At which share of La replaced by Y does the volume per atom of LaH2F (P6/mmm) reach 14.958 Å³, within 0.200 Å³? Calculations with r2SCAN in the unnamed code answer this. Calculations are available only at 0, 33.3, 66.7 and 100 %.

A first calculation at 100 % yields 13.871 Å³. A result that is too low at an extreme setting leaves settings on one side only. The search therefore continued with 66.7 %. This run gave 15.079 Å³.

The result lies within the tolerance. No further runs were needed. Exactly 14.958 Å³ would lie at about 70.0 %, interpolated between the runs.